The aim of this search is the biaxial strain in the (0001) plane that brings the maximum zone-centre phonon frequency without LO shift of LaHg2 (P6/mmm) to 138 cm⁻¹ within 1 cm⁻¹. All runs use r2SCAN in VASP. Runs are possible only at -3, -2, -1 and 0 %, so the answer has to come from these settings.

My first calculation was at 0 %. The result is 118 cm⁻¹. First run: extreme setting, value too low. Remaining settings lie on one side. Run at -2 % gives 130 cm⁻¹.

From a straight line through the two most recent points, the target should be near -3.3 %. Running at -3 %, the closest available setting, gives 137 cm⁻¹. This meets the target within the tolerance, so I concluded the search after three runs.